This part of the report searches for the thickness of a film with (110) faces that gives MgSiN2 (I-42d) a band gap of 4.7 eV, within 0.1 eV, based on calculations with GLLB-SC in GPAW 26.7.0. These calculations start from crystal structures which had been relaxed with PBEsol beforehand. Only the settings 4.9, 8.1, 11.4 and 14.7 Å were available for the runs.

A first run was made at 14.7 Å and gave 5.6 eV. Run one used an end setting and came out too high. That leaves settings on one side only. Next is 11.4 Å, which gives 5.5 eV. The previous step went the right way without getting far enough, and so the next run at 8.1 Å, further on, gives 5.3 eV. Because the last step was in the right direction but too small, 4.9 Å was tried next, further along, and it gives 4.7 eV. This value is sufficiently close to the target, and so no further runs were needed.